In this example, runs with PBEsol in SIESTA are made at different settings of strain along [001] under uniaxial stress until the band gap of Ta3NbO10 (Pmm2) lies within 0.01 eV of 1.68 eV. Before these calculations, the structures had been relaxed with a different method, r2SCAN. Runs can be carried out at 0, +1.5, +3 and +4.5 %, and at no other setting.

At 0 %, the starting point, the result is 1.64 eV. Since the first run sat at the end of the available range and fell short of the target, the remaining candidates all lie on one side. +3 % is taken next and yields 1.74 eV. A straight line through the last two points puts the target near +1.2 %. We run at +1.5 %, the nearest available setting, and obtain 1.69 eV. This meets the target of 1.68 eV within the tolerance. The search is complete.